### Which share of Se replaced by S gives the wanted volume per atom for LiIn2BiSe2 (I-4m2)

I want the share of Se replaced by S at which the volume per atom of LiIn2BiSe2 (I-4m2) reaches 27.96 Å³, within 0.10 Å³. I calculate it with PBEsol in VASP. Only 0, 25, 50, 75 and 100 % can be computed, so I stay with those.

The first run, at 75 %, gives 27.33 Å³. Below the target. To find the direction, I add a run at 100 %. It gives 26.62 Å³. A linear estimate gives about 53 %. I take 50 %, the nearest setting, and get 28.01 Å³. That is within the tolerance, so I stop here.

I collect all runs in the table below, earliest first.

| share replaced (%) | volume per atom (Å³) |
|---|---|
| 75 | 27.33 |
| 100 | 26.62 |
| 50 | 28.01 |